We seek the biaxial strain in the (100) plane at which NiCu3 (Cmmm) has a density of 9.17 g/cm³, to within 0.03 g/cm³, and determine it with PBEsol calculations in SIESTA 5.4.2. Only a discrete set of settings can be examined here, namely -2.4, -1.2, 0, +1.2 and +2.4 %.

Starting at 0 %, we find 9.44 g/cm³. It helps here to recall that stretching a crystal usually lowers its density. The value obtained so far is too high, so the next run uses +1.2 %, on the side this indicates, and yields 9.31 g/cm³. The last two runs, joined by a straight line, point to roughly +2.5 %. At +2.4 %, the nearest available setting, the result is 9.16 g/cm³. This is close enough to the target, and no further run is needed.

The table below lists every run described above, in the order in which it was made.

| strain (%) | density (g/cm³) |
|---|---|
| 0 | 9.44 |
| 1.2 | 9.31 |
| 2.4 | 9.16 |